The question was which of 12 crystals of three elements had a band gap of 1.5 eV, within 0.2 eV. The band gap was calculated for one candidate at a time with HSEsol in VASP 6.6.1. These calculations were based on structures that had earlier been relaxed with PBEsol. The search made use of the mean atomic mass, known for every candidate, as listed in the following table.

\begin{tabular}{lr}
\hline
candidate & mean atomic mass (u) \\
\hline
ScInO3 (R-3) & 41.6 \\
ZnSiN2 (P3m1) & 30.4 \\
InB3As4 (P-43m) & 55.9 \\
GaInO3 (R3c) & 46.5 \\
Hg2SeS (P-4m2) & 128.1 \\
CaAuAs (P6\_3/mmc) & 104.0 \\
NbBO4 (I4\_1/amd) & 28.0 \\
Zn3CdO4 (P3m1) & 46.6 \\
CuAgO (P4\_322) & 62.5 \\
PbTiO3 (P4mm) & 60.6 \\
TiWTe8 (P422) & 125.3 \\
MnHgTe2 (P-3m1) & 127.7 \\
\hline
\end{tabular}

For crystals of three elements, a higher mean atomic mass had mostly coincided with a smaller band gap in earlier results, so candidates were selected with this in mind.

The search began with Hg2SeS, which gave 0.0 eV.

The result was too low. A candidate with a lower mean atomic mass was therefore chosen, CaAuAs at 104.0 u, and it gave 0.0 eV.

This was too low, so a crystal with a lower mean atomic mass was tried next: CuAgO, with a mean atomic mass of 62.5 u. It gave 1.6 eV.

With this result the crystal being looked for had been found, after three runs.